### Searching among crystals of four elements for a crystal with a set effective electron mass

Which of 12 crystals of four elements has an effective electron mass of 0.58 mₑ, within 0.03 mₑ? I calculate the effective electron mass with PBEsol in CP2K 2026.2, one candidate at a time. The table gives the band gap of each candidate, taken from earlier calculations.

```
candidate,structure,band gap (eV)
ZrSiGeO6,P2,4.4
Zr2HfPb3O9,P3m1,2.8
MgZnGe2O6,R3,2.5
NaLi4ReO6,C2,2.3
Ba2SrTi3O9,Pm,2.0
Nb2Fe2SbAs,P-4m2,0.4
LuYCl5F,I4mm,3.7
K2CaC2O6,R-3m,4.4
Y3Ga2InN6,Cm,1.2
SrAl2Ge2O8,P-3,3.6
Sr2ZrHfO6,Pmm2,3.5
HfSnPb2O6,P4mm,2.3
```

For crystals of four elements, earlier results link a larger band gap to a larger effective electron mass in most cases. I pick candidates with this in mind.

The search begins with HfSnPb2O6. Its effective electron mass is 0.32 mₑ.

Since this falls short, the next candidate should have a larger band gap. I choose Zr2HfPb3O9, at 2.8 eV, and get 0.32 mₑ.

Below the target. A crystal with a larger band gap comes next, Sr2ZrHfO6 with 3.5 eV, giving 0.57 mₑ.

This is the crystal I was looking for, so the search ends here.